The target is a band gap of 0.81 eV (within 0.01 eV) for Al2AsP (R3m). Calculations with PBEsol in Quantum ESPRESSO locate the required thickness of a film with (11-20) faces. All structures had previously been relaxed at the PBE level. The accessible settings are limited to 6, 9.9, 13.9 and 17.9 Å.

We start at 6 Å and obtain 0.30 eV. An initial calculation at the limit of the range gave a value below the target. Only settings in one direction are therefore left, and 9.9 Å follows with 0.82 eV. The result agrees with the target of 0.81 eV within the tolerance, and the search is complete.